The aim was to find the share of Se replaced by S at which the band gap of HfSe2 (CdI2 type) reached 0.923 eV, within 0.030 eV. This was determined by calculations with revPBE in GPAW. Before these calculations, the structures were relaxed with PBE+D3(BJ). Runs were possible only at the following settings: 0, 16.7, 50, 83.3 and 100 %.

A first calculation was carried out at 16.7 % and gave 0.417 eV. The result fell short of the target. With only one run, the direction of change was not yet known, so a further run was made at 83.3 %, which gave 0.807 eV.

Continuing in the same direction, the next calculation was carried out at 100 % and gave 0.915 eV. The value was within the tolerance, so the search concluded after three runs.